At which strain along [001] under uniaxial stress does the mean nearest-neighbour distance of Ga2O3 (C2/m) come to 1.876 Å, within 0.001 Å? This is determined below with GFN1-xTB in tblite 0.8.0. The settings considered here are restricted to -1.5, -0.75, 0, +0.75 and +1.5 %.

The search is begun at 0 %, where 1.881 Å is found. It is known that stretching a crystal usually moves its atoms apart. With the current value too high, the calculation was therefore repeated at −1.5 %, which yielded 1.876 Å. With this value, the target of 1.876 Å is met within the tolerance, so the search was ended after two runs.